# Search among crystals with the bcc structure for a given elastic constant C44

Which of 12 crystals with the bcc structure has an elastic constant C44 within 3 GPa of 32 GPa? Candidates are calculated one by one with PET-OMAD-S in UPET 0.3.1.

For each candidate, the mean nearest-neighbour distance from earlier calculations is given below.

<table>
<tr><th>candidate</th><th>mean nearest-neighbour distance (Å)</th></tr>
<tr><td>Li</td><td>2.9733</td></tr>
<tr><td>Au</td><td>2.8045</td></tr>
<tr><td>Ca</td><td>3.7332</td></tr>
<tr><td>W</td><td>2.7325</td></tr>
<tr><td>Rb</td><td>4.7870</td></tr>
<tr><td>K</td><td>4.5092</td></tr>
<tr><td>Ag</td><td>2.7898</td></tr>
<tr><td>Mg</td><td>3.0760</td></tr>
<tr><td>Sr</td><td>4.0480</td></tr>
<tr><td>Mo</td><td>2.7107</td></tr>
<tr><td>Na</td><td>3.6109</td></tr>
<tr><td>Bi</td><td>3.3860</td></tr>
</table>

The candidates are crystals with the bcc structure. For such crystals with the bcc structure, earlier results link a larger mean nearest-neighbour distance with a lower elastic constant C44 in most cases. The choice relies on this link. The first candidate is Ca, with an elastic constant C44 of 16 GPa. The result is too low, so the next candidate has a smaller mean nearest-neighbour distance: Bi, at 3.3860 Å. It gives 21 GPa. Below target. Next is Mg, chosen for its smaller mean nearest-neighbour distance (3.0760 Å), with the result 32 GPa. The value falls inside the tolerance. This is the crystal the search was for.